In search of the right pressure: the band gap of NaS (P6_3/mmc)

At which pressure does the band gap of NaS (P6_3/mmc) reach 1.27 eV, within 0.01 eV? Calculations with PBE in Quantum ESPRESSO are used to answer this question. Within this study, a crystal can be computed at 0, 2, 4 and 6 GPa only.

An initial run is made at 0 GPa, and it gives 1.21 eV.

With the extreme setting of the first run giving too low a result, every remaining candidate lay on a single side of it. Of these, 2 GPa was tried next, and the calculation returned 1.27 eV.

The value is acceptably close to 1.27 eV, and no further runs are required.